This search looks among 13 crystals with the Heusler structure for an elastic constant C44 of 152 GPa, within 4 GPa, calculating one candidate at a time with MACE-MPA-0 in MACE. The table below lists the mean nearest-neighbour distance of each candidate, taken from earlier calculations.

| candidate | mean nearest-neighbour distance (Å) |
|---|---|
| Mg2MnIn | 2.961 |
| Al2CoNi | 2.485 |
| AlNi2Mo | 2.559 |
| LiGa2Ag | 2.797 |
| TiZn2Ni | 2.599 |
| AlOs2Mo | 2.643 |
| Lu2MgIn | 3.204 |
| Al2FeCo | 2.470 |
| Li2TiAl | 2.669 |
| Ac2ZnSn | 3.484 |
| AlCo2Mo | 2.532 |
| Li2LuMg | 3.069 |
| FeNi2Ru | 2.523 |

Guiding the choice here is a trend from earlier results for crystals with the Heusler structure, in which a larger mean nearest-neighbour distance mostly comes with a lower elastic constant C44.

Li2TiAl is the first candidate. Its elastic constant C44 is 76 GPa.

Since the result is too low, Al2FeCo is chosen for its smaller mean nearest-neighbour distance (2.470 Å). It gives 149 GPa.

This is within the tolerance of the target, so this crystal is the one sought.